### Screening crystals that contain silicon by minimum direct gap

I looked for one of 10 crystals that contain silicon with a minimum direct gap of 1.1 eV within 0.1 eV, calculating the candidates one by one with PBE0 in VASP. For the geometries, I used structures that had been relaxed with PBEsol beforehand.

The mean atomic mass of every candidate is already known and is listed below.

```
candidate       structure  mean atomic mass (u)
TiSi3O8              C2/m                 21.68
SiO2             fluorite                 20.03
TiSi3C4             P-4m2                 22.52
Mg3ZnSi4As8            P1                 53.13
SiO2                   C2                 20.03
Mg2Si        antifluorite                 25.56
SiSn                 Imm2                 73.40
SiSe2              P3_121                 62.01
Si3Ge5               P3m1                 55.93
ZrHfSi2S8           I-4m2                 48.53
```

Earlier results for crystals that contain silicon show that those with a higher mean atomic mass mostly have a smaller minimum direct gap, and I used that to guide the choice.

I started with SiO2 (fluorite), which came out at 4.3 eV.

Being above the target, this pointed towards a higher mean atomic mass, so I took Mg3ZnSi4As8 next, with a mean atomic mass of 53.13 u, and got 2.6 eV.

Too high, so I moved to a crystal with a higher mean atomic mass, namely SiSn (73.40 u), which gave 1.1 eV.

This crystal fits the target, so no further candidates needed checking.